## Biaxial strain in the (0001) plane required for a given density of ZnS (P6_3mc)

Calculations with PBEsol in VASP determine which biaxial strain in the (0001) plane brings the density of ZnS (P6_3mc) to 4.151 g/cm³, within 0.008 g/cm³. Runs are possible only at the following settings: 0, +1, +2 and +3 %.

The first run, at 0 %, gives 4.204 g/cm³.

The current value is too high. Since stretching a crystal usually lowers its density, the next run moves to +1 %, which gives 4.151 g/cm³. This meets the target of 4.151 g/cm³ within the tolerance, and the search is complete after two runs.